Among 13 films that contain aluminium, one with an electron affinity of 3.589 eV is wanted. Results within 0.070 eV count as a match. The electron affinity comes from PBEsol calculations in GPAW 26.7.0, done for one candidate after another.

For each candidate, the band gap is already known from earlier work. The table shows these values.

```
candidate           crystal structure                    film  band gap (eV)
Al3B5As2N10(11-20)                  –  7 Å, As at the surface           2.01
InAlSb2(11-20)                   P3m1                   8.9 Å           1.00
AlBN2(11-20)                        –  7 Å, Al at the surface           1.99
Al2InAsP2(11-20)                 P3m1                   4.0 Å           1.95
AlIn5As6(010)                      Cm                   6.4 Å           0.47
Al2GaSb3(100)                    Imm2                   4.4 Å           1.29
Al2In3As2P3(010)                   Cm                   8.2 Å           1.21
AlAgTe2(11-20)                   P3m1                   6.6 Å           0.51
Al2In3SbAs4(010)                   Cm                   6.4 Å           0.27
AlGaInSb3(11-20)                 P3m1                   4.4 Å           1.15
Al2Si2O7(001)                    C2/c                   4.4 Å           3.84
AlGa5P6(010)                       Cm                  17.3 Å           1.00
Li2AlCuAs2(11-20)                 R3m                   8.3 Å           0.47
```

We use a trend to guide the search. For films that contain aluminium, earlier results link a larger band gap to a smaller electron affinity in most cases. The first candidate is AlGa5P6(010). Its electron affinity comes out as 4.358 eV. Since the value is too high, the search moves to a larger band gap. The next candidate is Al3B5As2N10(11-20), with 2.01 eV. It gives 3.610 eV. The result lies within the tolerance. This crystal is the answer, found after two runs.